Finding the share of Ti replaced by Zr that gives TiSiO4 (P2) the wanted band gap

Our question is this: which share of Ti replaced by Zr brings the band gap of TiSiO4 (P2) to 6.48 eV, to within 0.04 eV? To find out, we run calculations with PBEsol0 in VASP 6.6.1. A different method, PBE, was used earlier to relax the crystal structures. Only the settings 0, 33.3, 66.7 and 100 % can be used for the runs, so we have to pick from this list.

For a start, we try 100 %, which gives 7.21 eV. Here is what we know so far: the first run used the end of the range, and its value is too high. The remaining settings all lie on one side of it. Trying 66.7 % next, we get 6.61 eV.

The last step went the right way but not far enough, so we go further, to 33.3 %. This gives 6.49 eV. This result is within the tolerance, and we are done after three runs.

To sum up, this table shows each run we made, in the same order as in the text.

| share replaced (%) | band gap (eV) |
|---|---|
| 100 | 7.21 |
| 66.7 | 6.61 |
| 33.3 | 6.49 |